Finding the pressure at which KBr (rock salt) reaches a target band gap

At what pressure does KBr (rock salt) reach a band gap of 4.7 eV, within 0.1 eV? Calculations with PBEsol in FLEUR MaX-R8.1 can answer that, as follows. Runs can be set up at 0, 1.5, 3 and 6 GPa, but not at any setting other than these.

The first run, at 0 GPa, gives 4.3 eV. At an end of the range, the first value was too low. There is nothing further out to try, so the search steps inward to 3 GPa, where the value is 4.7 eV. That is within tolerance of the target, so the search stops here.